At what biaxial strain in the (001) plane does the volume per atom of SiGeO4 (Cmmm) reach 8.7 Å³, within 0.1 Å³? Calculations with PBE+D3 in CP2K 2026.2 are used to answer this. The available settings are limited to -1.5, 0, +1.5 and +3 %.

A first calculation at 0 % gives 8.9 Å³.

Given that stretching a crystal usually gives it more volume and that the present value is too high, the next run uses -1.5 %. Its result is 8.7 Å³.

This meets the target of 8.7 Å³ within the tolerance, and no further runs are needed.